# Maximum zone-centre phonon frequency without LO shift across crystals of four elements

Among 16 crystals of four elements, I searched for one with a maximum zone-centre phonon frequency without LO shift of 269.3 cm⁻¹, within 30.0 cm⁻¹. The calculations used PET-MAD-S 1.6 in UPET 0.3.1, one candidate per run. Each candidate's volume per atom is known from earlier calculations, as follows:

| candidate | volume per atom (Å³) |
|---|---|
| Cu2HgSbS4 (I-42m) | 21.900 |
| Zn4CdTeSe4 (R3m) | 24.931 |
| CaAl4PbSe8 (P422) | 25.904 |
| GeSnBi2Te5 (Cm) | 34.251 |
| TiTaAl3Ag (Amm2) | 16.204 |
| Nb2W2CN3 (Cmmm) | 10.681 |
| AlGa2As2P (Imm2) | 21.998 |
| NaYAu5Ir5 (Cmm2) | 18.667 |
| TaVSnC (Pmm2) | 17.352 |
| Mg2SiSnN4 (I-4) | 12.213 |
| Sr2LuVO6 (P4/mmm) | 13.121 |
| Ag3Bi2AsSe6 (P-3m1) | 23.729 |
| AlB3AsN3 (P3m1) | 8.646 |
| YAl2GaN4 (P3m1) | 12.436 |
| HgPb2Te2S (P3m1) | 39.362 |
| TaWMo2C4 (P-6m2) | 12.259 |

For crystals of four elements, earlier results link the two properties in opposite directions. Those with a larger volume per atom mostly have a lower maximum zone-centre phonon frequency without LO shift. I picked candidates on that basis. Zn4CdTeSe4 came first. Its maximum zone-centre phonon frequency without LO shift is 233.0 cm⁻¹. Too low, so I picked Ag3Bi2AsSe6, whose volume per atom is smaller at 23.729 Å³. Its result is 187.8 cm⁻¹. With Ag3Bi2AsSe6, the rule of thumb failed. Other factors besides volume per atom matter here. To bring the result up, Cu2HgSbS4 is calculated next, with a smaller volume per atom of 21.900 Å³. It gives 275.7 cm⁻¹. So this is the crystal that meets 269.3 cm⁻¹.